**Finding a target density in crystals of space group R3m**

We search 16 crystals of space group R3m for one with a density of 4.15 g/cm³, within 0.30 g/cm³. Each candidate is calculated separately with PBE in VASP 6.6.1.

Known values of the mean atomic mass for the candidates:

```json
[
  {"candidate": "EuCdTeS", "mean atomic mass (u)": 106.0},
  {"candidate": "In2CS", "mean atomic mass (u)": 68.4},
  {"candidate": "Si7SnC8", "mean atomic mass (u)": 25.7},
  {"candidate": "NbWCN", "mean atomic mass (u)": 75.7},
  {"candidate": "CuSnTeSe", "mean atomic mass (u)": 97.2},
  {"candidate": "CdCoO2", "mean atomic mass (u)": 50.8},
  {"candidate": "TaNb3Co8", "mean atomic mass (u)": 77.6},
  {"candidate": "TaAlSiC", "mean atomic mass (u)": 62.0},
  {"candidate": "GaBSbP", "mean atomic mass (u)": 58.3},
  {"candidate": "SiGe2Pb", "mean atomic mass (u)": 95.1},
  {"candidate": "ZrTiSn2O6", "mean atomic mass (u)": 47.3},
  {"candidate": "MgCu4O5", "mean atomic mass (u)": 35.8},
  {"candidate": "AlGa3P4", "mean atomic mass (u)": 45.0},
  {"candidate": "Zn2CuGeO4", "mean atomic mass (u)": 41.4},
  {"candidate": "Y2Al2BN5", "mean atomic mass (u)": 31.3},
  {"candidate": "ZnCd2HgSe2S2", "mean atomic mass (u)": 89.1}
]
```

Earlier results for crystals of space group R3m show that a higher mean atomic mass mostly goes with a higher density. This guides the choice.

For In2CS, the first candidate, the density is 5.27 g/cm³.

Too high. Next is GaBSbP, whose mean atomic mass is lower, at 58.3 u. The result is 4.92 g/cm³.

A line through the last two points suggests a mean atomic mass of roughly 36.1 u. Among those left, MgCu4O5 is closest at 35.8 u and gives 5.06 g/cm³.

The result for MgCu4O5 moved away from the target, against the rule of thumb. So the mean atomic mass is not all that counts. We continue. Since the result is too high, the next candidate has a lower mean atomic mass: Si7SnC8, at 25.7 u, giving 3.82 g/cm³.

A straight line through the last two results puts the target at a mean atomic mass of about 28.4 u. Of the remaining crystals, Y2Al2BN5 comes nearest (31.3 u). It gives 4.10 g/cm³.

This crystal fits, and the search is done after five runs.